**LaP (rock salt): setting the Debye temperature by share of La replaced by Sc**

The question is which share of La replaced by Sc brings the Debye temperature of LaP (rock salt) to 336.45 K, within 5.00 K. Calculations with PBEsol in VASP 6.6.1 answer it. The set of possible settings is limited to 0, 25, 50, 75 and 100 %.

Run one is at 50 %. It gives 392.95 K. Too high. A probe at 25 % is needed to find the direction. It yields 351.28 K. The direction was right, the step too short. So the search continues to 0 %. The result is 327.34 K. The search ends without a match. The target of 336.45 K lies between the results for 0 % and 25 %. Both results fall outside the tolerance. 0 % comes closest, with 327.34 K. Linear interpolation puts the target at about 10 %.